Among 15 crystals of space group Pmmm, I searched for one with a mean nearest-neighbour distance within 0.030 Å of 2.040 Å, calculating the candidates one at a time with LDA in VASP 6.6.1. The mean atomic mass of each candidate is already known and is listed below.

| candidate | mean atomic mass (u) |
|---|---|
| K2PtSeS | 76.9 |
| NbCoRuMo | 87.2 |
| CoNiO2 | 37.4 |
| Cs4BrCl3 | 89.7 |
| SrHfGa10Fe2 | 76.8 |
| Ti2SiGe | 49.1 |
| Ti3NbSi4 | 43.6 |
| Ti7TaSi8 | 46.3 |
| AlCuAgPt | 98.4 |
| Ti4CN3 | 30.7 |
| BaSrZrPbO6 | 61.9 |
| Mg3SiTe | 45.7 |
| Sc3InN4 | 38.2 |
| Zn3SeC | 57.4 |
| MgCoO2 | 28.8 |

Among crystals of space group Pmmm, earlier results show that those with a higher mean atomic mass mostly have a larger mean nearest-neighbour distance. I used this to guide the choice.

The first candidate is Cs4BrCl3, and its mean nearest-neighbour distance comes out as 3.448 Å. Too high, so I looked for a lower mean atomic mass and took Ti4CN3 (30.7 u). The result is 2.093 Å. The result lies above the target, so the next candidate was MgCoO2, with a lower mean atomic mass of 28.8 u. Its result is 2.056 Å. This crystal meets the target of 2.040 Å, and I ended the search here.